Searching films with (11-20) faces for a given ionisation energy

The goal is to find, among 11 films with (11-20) faces, a crystal whose ionisation energy is 5.612 eV to within 0.100 eV. The ionisation energy was computed with TASK in VASP, candidate by candidate. Structural relaxation was done separately, with HSE06, before any of these values were calculated.

From earlier calculations we already know the band gap of every candidate:

```json
[
  {"candidate": "SrGeTeO6(11-20)", "crystal structure": "P312", "film": "10.2 Å", "band gap (eV)": 3.20},
  {"candidate": "MgZn2P2(11-20)", "crystal structure": "P-3m1", "film": "9.8 Å", "band gap (eV)": 1.72},
  {"candidate": "MgTe(11-20)", "crystal structure": "NiAs type", "film": "12.5 Å", "band gap (eV)": 3.62},
  {"candidate": "AlCdAsSe(11-20)", "crystal structure": "R3m", "film": "6.2 Å", "band gap (eV)": 1.88},
  {"candidate": "BaMg2As2(11-20)", "crystal structure": "P-3m1", "film": "13.4 Å", "band gap (eV)": 2.45},
  {"candidate": "GaSiO3(11-20)", "crystal structure": "P-31m", "film": "9.4 Å", "band gap (eV)": 4.97},
  {"candidate": "MgSnPbSe3(11-20)", "crystal structure": "P3m1", "film": "6.2 Å", "band gap (eV)": 1.21},
  {"candidate": "In2O3(11-20)", "crystal structure": "R-3c", "film": "11.0 Å", "band gap (eV)": 1.87},
  {"candidate": "MgS(11-20)", "crystal structure": "wurtzite", "film": "6.0 Å", "band gap (eV)": 5.65},
  {"candidate": "SrMg2As2(11-20)", "crystal structure": "P-3m1", "film": "17.6 Å", "band gap (eV)": 2.64},
  {"candidate": "ZnAlAsSe(11-20)", "crystal structure": "R3m", "film": "4.0 Å", "band gap (eV)": 3.69}
]
```

Among films with (11-20) faces, the earlier data show band gap and ionisation energy mostly rising together: a larger band gap usually means a higher ionisation energy. The choice of candidates follows that.

I started with MgTe(11-20), which gives 6.098 eV. That's too high, so next is a crystal with a smaller band gap: SrGeTeO6(11-20), at 3.20 eV. It gives 7.072 eV. SrGeTeO6(11-20) went in the opposite direction to what the band gap suggested, so the band gap is only a rough guide. Since the result is above the target, I picked a crystal with a smaller band gap, MgSnPbSe3(11-20) with 1.21 eV, and got 4.503 eV. Going by a straight line through the last two results, the target sits at roughly 2.07 eV in band gap. Next is AlCdAsSe(11-20) (1.88 eV), the closest match left, at 5.605 eV. It's within the tolerance, so this is the one. Total: four runs.